Which strain along [001] under uniaxial stress brings the volume per atom of Mg3Zn2O5 (C2/m) to 9.340 Å³, within 0.020 Å³, was established by successive PBEsol calculations with VASP. Calculations are available only at -3, -1.5, 0, +1.5 and +3 %, so the search is confined to these settings.

Starting at 0 %, the calculation gives 9.503 Å³. Because stretching a crystal usually gives it more volume, a result that is too high points to the side of the range where -3 % lies, and the run at that setting gave 9.351 Å³. This is close enough to the target of 9.340 Å³, and the search ended after two runs.